Which biaxial strain in the (001) plane gives MnCoNiW (Fmmm) an in-plane stress of 6.4 GPa, within 0.8 GPa? Runs with PET-OMAD-S in UPET 0.3.1 settle it. No setting other than -1.5, -0.75, +0.75 and +1.5 % can be run.

At +1.5 %, the first result is 7.8 GPa. So far the result is too high, and more stretching needs more tensile stress. The search therefore moves to -0.75 % and obtains -4.3 GPa.

The target falls between the values at -0.75 % and +1.5 %. The run at +0.75 %, between the two, gives 4.0 GPa. Neither +0.75 % nor +1.5 %, two neighbouring settings, gives a result within the tolerance, although 6.4 GPa lies between their results. +1.5 % comes closest with 7.8 GPa. The interpolated setting is about +1.22 %.

All runs described above appear below in the order in which they were carried out.

| strain (%) | in-plane stress (GPa) |
|---|---|
| 1.5 | 7.8 |
| -0.75 | -4.3 |
| 0.75 | 4.0 |